# Finding a crystal with a given effective electron mass among crystals of 5 elements

Which of 15 crystals of 5 elements has an effective electron mass of 0.08 mₑ, within 0.02 mₑ? We calculated the effective electron mass with PBE in SIESTA, one candidate at a time. The table below lists the band gap of each candidate from earlier calculations.

| candidate | band gap (eV) |
|---|---|
| KNaTaNbO6 (Pmmm) | 1.710 |
| AlGaIn2SeS5 (P1) | 0.330 |
| Cs2SnPbICl5 (Pmmm) | 1.217 |
| Mg4Hf2SiSnN8 (P1) | 2.252 |
| KNaTaNbO6 (R3m) | 2.063 |
| YAl2Ga2InN6 (Cm) | 1.488 |
| SrZrTiPbO6 (F-43m) | 2.413 |
| Al4Ga2InAs6P (Cm) | 1.010 |
| SrZrHfPbO6 (F-43m) | 2.944 |
| BaZrSnPbO6 (Pmm2) | 2.548 |
| ZnAl3GaCdO8 (P-1) | 1.891 |
| NaLiH4Cl2O2 (Cmcm) | 5.334 |
| Ba4ZrHfTi2O12 (Amm2) | 2.346 |
| ScAl2InCd2O8 (Pm) | 1.537 |
| BaSrZrPbO6 (F-43m) | 1.826 |

The choice of candidates followed a trend from earlier results for crystals of 5 elements. In these, the band gap and the effective electron mass mostly rise together. For SrZrHfPbO6, the first candidate, the effective electron mass is 0.38 mₑ. The value is too high. The next candidate, Al4Ga2InAs6P, has a smaller band gap of 1.010 eV and gives 0.08 mₑ. This is the crystal that was sought.